The strain along [111] under uniaxial stress at which AlFeCo2 (Heusler) reaches the density I was after

For AlFeCo2 (Heusler), I searched for the strain along [111] under uniaxial stress that sets its density to 7.322 g/cm³, within 0.007 g/cm³, using r2SCAN in the unnamed code. Only the following settings could be computed: -1.5, -0.75, 0, +0.75 and +1.5 %.

I started at 0 % and got 7.356 g/cm³. So far the value was too high. It is well established that stretching a crystal usually lowers its density, so the next setting to try was +0.75 %, and it gave 7.322 g/cm³. That is close enough to the target of 7.322 g/cm³, so the search ends after two runs.